Question: at which biaxial strain in the (0001) plane does the minimum direct gap of AlGa3O6 (R3) reach 3.18 eV, within 0.05 eV? Answered with PBE calculations in Quantum ESPRESSO. Runs are limited to -3, -1.5, 0, +1.5 and +3 %.

At -1.5 % the calculation gives 3.38 eV.

Too high. One run does not show which way to go, so a second run is made at 0 %: 3.20 eV. This meets the target within the tolerance, and no further runs are needed.